## Locating a target Fermi velocity among crystals of three elements

Using SCAN in VASP, candidates from 14 crystals of three elements are calculated one after another to find a Fermi velocity of 3.886 ×10⁵ m/s, within 0.200 ×10⁵ m/s.

The table below lists the volume per atom for each candidate, taken from earlier calculations.

| candidate | structure | volume per atom (Å³) |
|---|---|---|
| NiCuRh | I4mm | 11.937 |
| AlGaRu2 | Heusler | 13.130 |
| TiVN2 | Pmm2 | 9.105 |
| GaInSe2 | P4/mmm | 22.961 |
| ZrTaSi2 | R-3m | 17.978 |
| SiPbSb2 | R3m | 32.972 |
| AgRhRu2 | P3m1 | 14.195 |
| TaAl2Cu | P4/mmm | 14.433 |
| MgNi2Sn | Heusler | 14.008 |
| Al2TeS | P4/mmm | 21.321 |
| GeSnPb2 | P-4m2 | 34.859 |
| NiIrRu2 | P-6m2 | 12.678 |
| TiMoSi2 | Pmmm | 14.215 |
| AlCu2Pt | P2/m | 12.802 |

The choice draws on earlier results for crystals of three elements: those with a larger volume per atom mostly show a higher Fermi velocity. First in line is GaInSe2, whose Fermi velocity is 8.564 ×10⁵ m/s. With the result too high, TiVN2 is chosen for its smaller volume per atom of 9.105 Å³. It yields 2.188 ×10⁵ m/s. A straight line through the last two results puts the target at a volume per atom of about 12.795 Å³. Of those left, AlCu2Pt comes nearest (12.802 Å³), and it gives 7.159 ×10⁵ m/s. Drawing a straight line through the two latest results gives a volume per atom of about 10.368 Å³. Among the remaining crystals, NiCuRh (11.937 Å³) is nearest, with a result of 3.782 ×10⁵ m/s. Its value matches the target of 3.886 ×10⁵ m/s within the tolerance, so the search ends here.